# The density of TiTaAl6 (Cmmm) as a function of the biaxial strain in the (001) plane

The aim of this part is to find the biaxial strain in the (001) plane at which the density of TiTaAl6 (Cmmm) reaches 5.057 g/cm³, to within 0.030 g/cm³, using LDA calculations in VASP 6.6.1. Only the settings -3, -1.5, 0, +1.5 and +3 % were available for the runs.

The first run, at 0 %, gives 5.313 g/cm³. It is known that stretching a crystal usually lowers its density. As the current value was too high, this pointed towards +3 %, and that run returned 5.041 g/cm³. Since this result lies within the tolerance, the search was complete after two runs.